The question is at which biaxial strain in the (111) plane the mean nearest-neighbour distance of PbSe (rock salt) reaches 3.0429 Å, within 0.0009 Å. We answer it with PBEsol calculations in VASP. Any run has to use one of -1, -0.5, 0, +0.5 and +1 %. Settings in between are not available.

We start at +0.5 % and get 3.0561 Å. So far the result is too high. The physics helps here: stretching a crystal usually moves its atoms apart. Following that, we run -0.5 % and obtain 3.0468 Å. From the last two runs, a straight line gives about -0.92 %. Closest available is -1 %, which gives 3.0423 Å. That is within the tolerance, so the search stops here.